## Screening crystals of space group Cm that contain nitrogen by band gap

Which of 15 crystals of space group Cm that contain nitrogen has a band gap of 0.667 eV, within 0.060 eV? Candidates are calculated one by one with PBEsol in FLEUR MaX-R8.1. All structures were relaxed with r2SCAN before these calculations.

The table lists the known mean atomic mass of each candidate.

| candidate | mean atomic mass (u) |
|---|---|
| Al3InN4 | 31.47 |
| AlGaIn4N6 | 53.34 |
| Zr3NbMo2N6 | 53.54 |
| Ta5NbN3 | 115.52 |
| ZrHfCN | 73.93 |
| YScAlInN4 | 41.46 |
| Hf2Ti2CN3 | 63.34 |
| YScAl2N4 | 30.48 |
| ScInN2 | 46.95 |
| ZrNb2MoN4 | 53.63 |
| Zr2WMoN4 | 64.78 |
| ScAlN2 | 24.99 |
| Sc3AlIn2N6 | 39.63 |
| TaNb3VN5 | 58.06 |
| Y2Sc2AlInN6 | 41.13 |

For crystals of space group Cm that contain nitrogen, a higher mean atomic mass has mostly gone with a smaller band gap in earlier results. That trend steers the selection.

1. ZrNb2MoN4 is run first and gives 0.000 eV.
2. Result too low. Next candidate Al3InN4, mean atomic mass 31.47 u, lower than before. Result 2.230 eV.
3. Line through the last two results: mean atomic mass ≈ 47.00 u. Nearest candidate left is ScInN2 at 46.95 u. It gives 1.400 eV.
4. The result is above target, so Zr3NbMo2N6, with a higher mean atomic mass of 53.54 u, is next. It gives 0.000 eV.
5. Straight-line estimate for mean atomic mass: 50.40 u. Of the remaining crystals, AlGaIn4N6 (53.34 u) comes closest. Result 0.608 eV.

This crystal is the one the search was looking for.